Finding a crystal with a given band gap among crystals of space group P-1

The target is a band gap of 2.12 eV, with a tolerance of 0.10 eV. There are 16 crystals of space group P-1 to choose from. We calculate them one at a time, with rev-vdW-DF2 in VASP 6.6.1. Earlier calculations give the formation energy of each candidate. The table below lists these values.

```
candidate	formation energy (eV/atom)
MnSb2F12	-2.3485
PbC2O4	-1.3248
Hg4Se3S	-0.1179
Bi6Te3Se4S2	-0.3127
Sn3Se2S4	-0.4533
PbSnS2	-0.6202
Sb2Te2Se	-0.1716
PdPtSe2S2	-0.3006
CuSnH12N2O6	-0.8731
As2PH5O10	-1.2823
CrSb2F12	-2.3230
Cd3Br4Cl2	-1.1344
NiSb2F12	-2.2006
Sb6Te3Se4S2	-0.2019
Bi4Sb2Te3Se4S2	-0.2772
SnPb5O8	-1.2958
```

Here is a useful pattern from earlier results. Among crystals of space group P-1, the band gap is mostly smaller when the formation energy is higher. This guides the search.

The search starts at PbC2O4. There the band gap is 2.69 eV.

The target is lower than this. We move to a crystal with a higher formation energy. That is CuSnH12N2O6, at -0.8731 eV/atom. The result is 0.70 eV.

A straight line through the last two results puts the target at a formation energy of about -1.1954 eV/atom. Of the remaining candidates, Cd3Br4Cl2 comes nearest (-1.1344 eV/atom), and it gives 2.64 eV.

After three runs, the search has not found the crystal it was looking for. The search rule and the results so far both point to a formation energy between -1.1344 eV/atom and -0.8731 eV/atom. We checked the remaining candidates against this range. None of them falls inside it. For comparison, the closest result was 2.64 eV, for Cd3Br4Cl2.